Selection of crystals of space group P3m1 that contain phosphorus by longitudinal speed of sound

This entry searches 9 crystals of space group P3m1 that contain phosphorus for a longitudinal speed of sound of 5.0 km/s, within 0.1 km/s. Each candidate is calculated in turn with PET-MAD-S 1.6 in UPET.

The mean atomic mass of each candidate is already known and listed below.

| candidate | mean atomic mass (u) |
|---|---|
| GaIn2AsP2 | 72.7 |
| Al2AsP | 40.0 |
| Ga2AsP | 61.3 |
| ScAlP2 | 33.5 |
| Ga3SbPN | 62.7 |
| LuZnAgP2 | 82.0 |
| InBSbP | 69.6 |
| GaIn2P3 | 65.4 |
| In2AsP | 83.9 |

The choice is guided by earlier results for crystals of space group P3m1 that contain phosphorus. In these, a higher mean atomic mass mostly comes with a lower longitudinal speed of sound.

The first candidate is Al2AsP. Its longitudinal speed of sound comes out at 6.6 km/s. Above the target. The search turns to GaIn2AsP2, whose mean atomic mass is 72.7 u, a higher value. Its result is 4.7 km/s. Too low. GaIn2P3 is chosen next for its lower mean atomic mass of 65.4 u. The result is 5.0 km/s. This crystal is the match. The search took three runs.